Finding the strain along [0001] under uniaxial stress that gives Al2GaInO6 (P-3m1) the wanted mean nearest-neighbour distance

I need the strain along [0001] under uniaxial stress at which Al2GaInO6 (P-3m1) has a mean nearest-neighbour distance of 1.942 Å, with a tolerance of 0.001 Å. To find it I ran CHGNet 0.3.0 calculations in the chgnet package at several settings. Only the following settings can be run: 0, +0.75, +1.5 and +2.25 %.

The first run, at 0 %, gives 1.934 Å. Status: the value is too low. From physics, stretching a crystal usually moves its atoms apart. I therefore ran +1.5 % next, which returned 1.942 Å. This is close enough to the target of 1.942 Å, and the search ends after two runs.